Runs with r2SCAN in the unnamed code were carried out on Zr2Si2SeS (P4mm) to find the share of Zr replaced by Hf that gives a density of 5.30 g/cm³, within 0.10 g/cm³. Calculations can be carried out only at the following settings: 0, 25, 50, 75 and 100 %.

A first run was made at 50 %, giving 6.75 g/cm³. A second run at 75 % was needed, because the value was too high and one run alone gives no direction. It yielded 7.46 g/cm³. Since the last step moved away from the target, a run on the other side, at 0 %, was made and gave 5.34 g/cm³. The value is accepted, since it falls within the tolerance of the target. The search ends after three runs.